At which biaxial strain in the (001) plane does the strain normal to the plane of SiGe5N8 (I-4) reach -1.047 %, within 0.200 %? I answer this question with PET-OMAD-S calculations in UPET. I can only run the calculation at the following settings: -2, -1, +1 and +2 %.

I start with a run at -1 % and obtain 1.177 %.

My result is too high at this point. Since a crystal that is stretched in a plane usually gets thinner across it, the next setting should be +2 %. It gives -2.281 %.

If I draw a straight line through the last two results, it meets the target near +0.9 %. I run the closest available setting, +1 %, and obtain -1.143 %.

This is within the tolerance, so the search ends here.

For reference, here are all the runs from this section, in the order I carried them out.

| strain (%) | normal strain (%) |
|---|---|
| -1 | 1.177 |
| 2 | -2.281 |
| 1 | -1.143 |